**Finding the right pressure for a chosen lattice parameter c in GaB5P2N4 (Amm2)**

At which pressure does the lattice parameter c of GaB5P2N4 (Amm2) reach 15.140 Å, within 0.001 Å? Calculations with PBE+D3(BJ) in VASP can answer this. Runs were possible at a fixed set of settings only. These were 0, 0.5, 1, 1.5 and 2 GPa.

At 2 GPa, the calculation gives 15.128 Å. It is known that pressure usually shortens the lattice parameters. With the value too low, the search turns to 1 GPa. The result there is 15.139 Å. That is within the tolerance, and the search ends.